The goal is a volume per atom of 26.16 Å³, with a tolerance of 0.80 Å³. We go through 13 crystals of two elements one at a time and calculate the volume per atom with PBE+TS in VASP 6.6.1.

We already know the mean atomic mass of each candidate. The values follow.

```
candidate           mean atomic mass (u)
TaN (NiAs type)                       97
HgTe (zinc blende)                   164
GaAs (wurtzite)                       72
TaS2 (CdI2 type)                      82
HfC (rock salt)                       95
HgSe (zinc blende)                   140
ScGa3 (Cu3Au type)                    64
HgS (zinc blende)                    116
TiSi2 (Fddd)                          35
BN (zinc blende)                      12
AlCl (rock salt)                      31
ZnS (wurtzite)                        49
InTe (rock salt)                     121
```

Earlier results for crystals of two elements show that those with a higher mean atomic mass mostly have a larger volume per atom. This guides the choice of the next candidate.

For the first candidate, GaAs, the calculation yields a volume per atom of 23.41 Å³.

To bring the result up toward the target, we choose a higher mean atomic mass: TaS2 with 82 u, giving 18.61 Å³.

For TaS2, the rule of thumb fails: the result moves away from the target. The mean atomic mass is therefore only a rough guide, and we keep searching. Since the value is too low, the next choice is InTe, with a higher mean atomic mass of 121 u. The calculation returns 30.04 Å³.

The last two results suggest, by a linear estimate, a mean atomic mass of about 108 u, so the next candidate is HgS (116 u). Its result is 26.11 Å³.

With this result, the crystal matches the target, and the search finishes.